For TiVSi3Ge (C2), we seek the strain along [100] under uniaxial stress giving a density of 5.12 g/cm³, with a tolerance of 0.01 g/cm³, from PBE calculations carried out in VASP. Calculations are available only at -3.6, -2.4, -1.2 and 0 %.

The first run, at 0 %, gives 5.08 g/cm³. It is known that stretching a crystal usually lowers its density. As the result was too low, the search moved to -1.2 % and obtained 5.12 g/cm³. The target of 5.12 g/cm³ is thus met within the tolerance, and the search stops here.